## Which of the point defects in crystals that contain selenium has the wanted change in volume per atom?

Which of 8 point defects in crystals that contain selenium has a change in volume per atom of 0.8 %, within 0.1 %? We calculate the change in volume per atom with r2SCAN+D3(BJ)-ATM in the unnamed code, one candidate at a time.

The table below collects the distance to the site's neighbours of the candidates, taken from earlier calculations.

| candidate | crystal structure | defect | mean distance to neighbours (Å) |
|---|---|---|---|
| Li2CdGeSe4 | I-42m | Zn-doped, cell of 40 atoms | 2.48 |
| Mo4Se3S5 | P3m1 | Bi-doped, cell of 36 atoms | 2.88 |
| ZrTiSe2S2 | P3m1 | As-doped, cell of 24 atoms | 2.54 |
| SnSe2 | CdI2 type | Zr-doped, cell of 27 atoms | 2.72 |
| RuPSe | P2_1/c | 12.5% Te | 2.53 |
| Zn6TeSe3S2 | P2 | P-doped, cell of 24 atoms | 2.34 |
| Cu2ZnSnSe4 | I-4 | W-doped, cell of 40 atoms | 2.44 |
| Zn3Ga2Se6 | R3 | Li-doped, cell of 33 atoms | 2.46 |

For point defects in crystals that contain selenium, a larger distance to the site's neighbours has mostly gone together with a larger change in volume per atom in earlier results, and this helps us decide which candidate to try.

First, we calculate Zn-doped Li2CdGeSe4. The result is -1.2 %. The value lies below the target. We therefore choose a crystal with a larger distance to the site's neighbours, namely As-doped ZrTiSe2S2 (2.54 Å), which gives -0.7 %. Drawing a straight line through the previous two points, the target should be near a distance to the site's neighbours of 2.72 Å. The nearest remaining candidate is Zr-doped SnSe2, at 2.72 Å, which gives 0.3 %. That is too low. Moving to a larger distance to the site's neighbours, we take Bi-doped Mo4Se3S5, whose distance to the site's neighbours is 2.88 Å. Its result is 1.2 %. After four runs, the search ends without a match. From the results so far and the rule that guided the search, the crystal we are looking for should have a distance to the site's neighbours between 2.72 Å and 2.88 Å. However, none of the untried candidates falls in that range. The closest result was that of Bi-doped Mo4Se3S5, at 1.2 %.